### A chosen minimum direct gap sought among crystals of space group Cm

Among 16 crystals of space group Cm, one with a minimum direct gap of 0.677 eV, within 0.050 eV, was to be found. Candidates were calculated one at a time with PBEsol in GPAW.

Earlier calculations have already provided the mean nearest-neighbour distance of every candidate. These values are listed here:

```
candidate    mean nearest-neighbour distance (Å)
Al6Sb3As2P                                  2.48
ZrTiPb2Se6                                  2.54
HfGeSn2N4                                   1.98
CsAuBr2Cl                                   2.69
NaLiY2Se4                                   2.78
ZrSn3Se2S6                                  2.56
Mg3ZnS4                                     2.38
Hf2Pt2SeS7                                  2.43
Zn4TeS3                                     2.36
Bi3SbTe3S3                                  2.81
BiSbTe2Se                                   2.94
YSc3AlN5                                    2.17
Zn3CdHgTe5                                  2.66
Ge3Sn2Te3S2                                 2.75
Al2GaIn2As5                                 2.49
Al2InBiP2                                   2.45
```

The candidates were chosen with the help of earlier results for crystals of space group Cm, in which a larger mean nearest-neighbour distance mostly goes together with a smaller minimum direct gap.

A value of 1.402 eV was obtained for NaLiY2Se4, the first candidate.

To bring the result down, BiSbTe2Se was taken next, as its mean nearest-neighbour distance of 2.94 Å is larger. It gave 0.153 eV.

A straight line through the last two results puts the target at a mean nearest-neighbour distance of about 2.87 Å. Of the candidates left, Bi3SbTe3S3 comes nearest (2.81 Å), and it gave 0.589 eV.

The search has been stopped without a match. From the results so far and the rule that guided the search, the wanted crystal should have a mean nearest-neighbour distance between 2.78 Å and 2.81 Å, but none of the untried candidates falls in that range. The closest result was that of Bi3SbTe3S3, with 0.589 eV.